The question here is at which biaxial strain in the (001) plane the density of K2Te (antifluorite) reaches 2.56 g/cm³, within 0.01 g/cm³. We answer it with PET-MAD-S 1.6 calculations in UPET. The settings we can run are -2, -1, 0, +1 and +2 %, and those are the only ones available to us.

We begin at 0 %, which gives 2.52 g/cm³. The result is too low. It helps to recall that stretching a crystal usually lowers its density. Following that, we try -1 %, which gives 2.56 g/cm³. This result is close enough to the target of 2.56 g/cm³, which ends the search.